Which biaxial strain in the (100) plane gives Mn2P2O7 (C2/m) the wanted in-plane stress

The goal is to find the biaxial strain in the (100) plane at which the in-plane stress of Mn2P2O7 (C2/m) comes to -1.4 GPa, give or take 0.2 GPa. The tool for this is AM05, run in SIESTA 5.4.2. The calculations could be run only at -1, -0.5, +0.5 and +1 %.

A first run at +1 % returns 1.9 GPa. A known effect guides the next step: more stretching needs more tensile stress. The value so far is too high. So the search moves to +0.5 %. That run gives 1.0 GPa. A straight line through the last two runs reaches the target at about -0.83 %. The nearest available setting is -1 %, which gives -2.0 GPa. A linear estimate from the last two runs puts the target near -0.70 %. We run at -0.5 %, the nearest setting. The result is -1.0 GPa. No setting hits the target. The results for -1 % and -0.5 %, two neighbouring settings, bracket -1.4 GPa. Both miss by more than the tolerance. The nearest is -0.5 %, which gives -1.0 GPa. Drawing a straight line between the two results puts the target at roughly -0.70 %.

The table below lists every run described above, in the order in which it was made.

```
strain (%)  in-plane stress (GPa)
1                             1.9
0.5                           1.0
-1                           -2.0
-0.5                         -1.0
```